## A crystal with a specified Debye temperature from among crystals of three elements

Calculations with VASP 6.6.1 at the BEEF-vdW level were carried out candidate by candidate to find which of 15 crystals of three elements has a Debye temperature of 465.36 K within 30.00 K.

The following table lists the mean atomic mass, already known, for each of the candidates.

| candidate | structure | mean atomic mass (u) |
|---|---|---|
| CuInS2 | P-4m2 | 60.62 |
| TlAgS2 | I-42d | 94.09 |
| AlAgTe2 | I-42d | 97.51 |
| Zn3GaN4 | P-43m | 40.24 |
| Sr2SiO4 | I4/mmm | 38.19 |
| YGaO3 | cubic perovskite | 41.33 |
| TiCr3N4 | Pm-3m | 32.49 |
| RuSiO4 | Cmmm | 32.19 |
| Zr2AlB6 | R-3m | 30.48 |
| Ba3InO | Pm-3m | 108.56 |
| Ca3SiO | Pm-3m | 32.86 |
| TaSi3Ge4 | P-43m | 69.47 |
| Hf3CuN4 | Pm-3m | 81.88 |
| TaCuRu2 | Heusler | 111.66 |
| GaFeCo2 | Heusler | 60.86 |

Among crystals of three elements, a higher mean atomic mass has mostly gone with a lower Debye temperature in earlier results, and the choice of candidates is guided by this.

We began with RuSiO4, whose Debye temperature comes out as 744.15 K.

Being too high, this led us to a candidate with a higher mean atomic mass, namely GaFeCo2 (60.86 u), for which the calculation gives 463.79 K.

This matches the target of 465.36 K within the tolerance, so this crystal is the one in question.